Among 10 crystals that contain silicon, we looked for one with a minimum direct gap of 1.5 eV, within 0.1 eV. The minimum direct gap was calculated with PBE in CP2K, candidate by candidate. We started from earlier results. The table gives the formation energy for each candidate.

```
candidate	structure	formation energy (eV/atom)
Zr3Si3N8	Pm	-1.12
MgCu2SiS4	Pmn2_1	-0.71
TiSi2C3	I-4m2	-0.14
ZnAl2SiN4	Pm	-1.06
GaCuSi2O6	C2/c	-2.04
Si3Ge5	Pm	0.03
SiSn3O8	R-3	-1.55
AlInSi2O7	C2/m	-2.45
YScSi2O7	C2	-3.15
SiGe2SnO8	P3	-1.64
```

Among crystals that contain silicon, a higher formation energy had mostly gone with a smaller minimum direct gap in earlier results. We used this to choose.

1. A first calculation on TiSi2C3 gave a minimum direct gap of 0.9 eV.
2. The result was below the target. We chose MgCu2SiS4, whose formation energy was lower at -0.71 eV/atom. It gave 1.5 eV.

This was the one. It met the target of 1.5 eV, and the search ended after two runs.